Search over pressure for a chosen volume per atom of SnPbTeS (P4/mmm)

The question is at which pressure the volume per atom of SnPbTeS (P4/mmm) reaches 27.964 Å³, within 0.080 Å³. This is answered by calculations with revTPSS in VASP 6.6.1. The available settings are limited to 0, 1, 2 and 3 GPa.

A first calculation was made at 0 GPa, giving 29.613 Å³.

The value so far is too high. Since pressure lowers the volume per atom, the next run uses 2 GPa, which gives 28.499 Å³.

From a straight line through the two most recent results, the target should be met near 3.0 GPa. The run was made at 3 GPa, the nearest possible setting, giving 28.009 Å³.

That lies within the tolerance, and no further runs were needed.